The biaxial strain in the (100) plane at which Ti3NbO8 (P2/m) reaches the wanted mean nearest-neighbour distance

We looked for the biaxial strain in the (100) plane that brings the mean nearest-neighbour distance of Ti3NbO8 (P2/m) to 1.977 Å, with a tolerance of 0.001 Å, using rVV10 in the unnamed code. Our choice was restricted to the settings we could actually run, which were -3, -1.5, 0, +1.5 and +3 %.

We started at 0 % and got 1.989 Å. Our current value is too high. From physics we expect that stretching a crystal usually moves its atoms apart. Following that, we chose -3 %, and it gave 1.967 Å. Drawing a straight line through the last two results puts the target near -1.6 %, so we ran the closest available setting, -1.5 %, and got 1.977 Å. This is close enough to 1.977 Å, and we are done after three runs.

The table that follows gives each of these runs in the order they were performed.

| strain (%) | mean nearest-neighbour distance (Å) |
|---|---|
| 0 | 1.989 |
| -3 | 1.967 |
| -1.5 | 1.977 |